I had 10 crystals that contain chlorine and wanted one with a density of 4.451 g/cm³, give or take 0.100 g/cm³. Using SevenNet-0+D3(BJ) in SevenNet 0.13.0, I calculated the density for one candidate after another.

The mean atomic mass is already known for all candidates, as listed here:

\begin{tabular}{lrr}
\hline
candidate & structure & mean atomic mass (u) \\
\hline
CsPb2Cl5 & I4/mcm & 90.6 \\
Ti2Cd2P3Cl3 & C2/m & 52.0 \\
CsPbCl3 & R3m & 89.3 \\
Cs2AlInBr4Cl2 & I4/mmm & 79.8 \\
Ca3Ga2Cl2O5 & I4/mmm & 34.2 \\
MgCdCl4 & C2/m & 46.4 \\
LuTlAsCl & R3m & 122.4 \\
Cs2Cu2Br3Cl3 & Cm & 73.9 \\
CaMgCd2Cl8 & P2\_1/m & 47.7 \\
PrBiTe2Cl2 & P4mm & 112.7 \\
\hline
\end{tabular}

Earlier results for crystals that contain chlorine show that those with a higher mean atomic mass mostly have a higher density, and I used this to guide my choice.

The search opens with CsPb2Cl5, whose density turns out to be 4.928 g/cm³. Since the value is too high, I chose Cs2Cu2Br3Cl3, with a mean atomic mass of 73.9 u, which is lower. The result is 4.423 g/cm³. That meets the target of 4.451 g/cm³, so this crystal is the one.